Among 10 crystals that contain nickel, which reaches a Fermi velocity of 4.83 ×10⁵ m/s to within 0.10 ×10⁵ m/s? Calculations with GPAW 26.7.0 at the PBE level, one crystal at a time, decide it. The volume per atom of each candidate is known from earlier calculations and listed below.

| candidate | volume per atom (Å³) |
|---|---|
| HfNiSi2 (P4/mmm) | 14.425 |
| FeNi (R-3m) | 11.382 |
| CoNi2Pt (C2/m) | 12.300 |
| NiGe (CsCl type) | 13.150 |
| MnNi2Sb (Heusler) | 13.891 |
| TiNi (CsCl type) | 13.632 |
| Ni3Pd (P-6m2) | 12.258 |
| TiCdNiCu (P4mm) | 15.054 |
| InNi2Sb (Immm) | 16.422 |
| AlNiCuW (P4mm) | 13.127 |

Earlier results for crystals that contain nickel show that those with a larger volume per atom mostly have a higher Fermi velocity, which guides the choice. First up is Ni3Pd: 1.89 ×10⁵ m/s. Too low. Next is InNi2Sb, with the larger volume per atom of 16.422 Å³, giving 4.78 ×10⁵ m/s. The result is within tolerance, so this is the crystal sought, and the search ends after two runs.